This section finds, by PBE+D3(BJ) calculations in GPAW, the share of Se replaced by S at which the mean nearest-neighbour distance of Se (P3_121) comes within 0.010 Å of 2.230 Å. Calculations are available only at 0, 33.3, 50, 91.7 and 100 %.

The search begins at 0 % with a result of 2.445 Å. Run 1 was placed at a boundary setting and returned a value above the target. All remaining candidates lie on one side of it. The next run, at 50 %, returned 2.203 Å. Since the results at 0 % and 50 % bracket the target, 33.3 % is tried next and gives 2.274 Å. Neither 33.3 % nor 50 % gives a result within the tolerance, although the target 2.230 Å lies between their results and no setting lies between them. The better of the two is 50 %, at 2.203 Å. The linear estimate for the target is about 43.6 %.

The following table lists all runs, ordered by time of execution.

```
share replaced (%)  mean nearest-neighbour distance (Å)
0                                                 2.445
50                                                2.203
33.3                                              2.274
```